For SiC5 (P3m1), the biaxial strain in the (0001) plane is adjusted until the calculated band gap lies within 0.04 eV of 2.67 eV. All runs use PBE0 in Quantum ESPRESSO. Before the calculations reported here, each structure was relaxed using PBEsol. Runs can be performed at -1.5, -0.75, 0, +0.75 and +1.5 %, and at no other setting.

Starting at 0 %, the result is 2.84 eV. The value exceeds the target, and the direction of the dependence is not yet known. A second run at +1.5 % gives 3.17 eV.

From the last two runs a linear estimate gives about −0.77 %, so the next run is at −0.75 %, the nearest setting to it. It returns 2.65 eV. The deviation from 2.67 eV is within the tolerance. The search is complete after three runs.